# Looking through crystals that contain lithium for a given Fermi velocity

The question is which of 10 crystals that contain lithium has a Fermi velocity of 7.35 ×10⁵ m/s, within 0.09 ×10⁵ m/s. I calculated the Fermi velocity for one candidate at a time, with PBE in Elk. The geometries come from an earlier relaxation with PBEsol. That is not the method behind the values here.

The mean atomic mass is already known for each candidate. Here it is:

| candidate | structure | mean atomic mass (u) |
|---|---|---|
| LiAs | NiAs type | 40.93 |
| Li3Hg | Fm-3m | 55.35 |
| LiAl2Rh | Heusler | 40.95 |
| Li2AlRh | F-43m | 35.94 |
| Li3In | I4/mmm | 33.91 |
| Li2InRh | F-43m | 57.90 |
| Li2GaIr | F-43m | 68.96 |
| Li3Zn | I4/mmm | 21.55 |
| LiGa2Pt | Heusler | 85.37 |
| NaLiO2 | P4/mmm | 15.48 |

Among crystals that contain lithium, a higher mean atomic mass mostly goes with a higher Fermi velocity. That is what earlier results show. It guided my choice here.

The first candidate is Li2InRh. Its Fermi velocity comes out as 7.62 ×10⁵ m/s. That is too high. So the next candidate has a lower mean atomic mass: Li3Hg, at 55.35 u. It gives 7.89 ×10⁵ m/s. With Li3Hg, the rule of thumb failed. Other factors besides mean atomic mass matter here. To bring the value down, a lower mean atomic mass was needed. LiAl2Rh, with a mean atomic mass of 40.95 u, came next and gave 8.14 ×10⁵ m/s. The rule of thumb doesn't hold for LiAl2Rh. Its result moved away from the target, so mean atomic mass is not the whole story. To lower the result, a crystal with a lower mean atomic mass is taken: Li3In (33.91 u). Its result is 7.39 ×10⁵ m/s. That settles it, after four runs in total.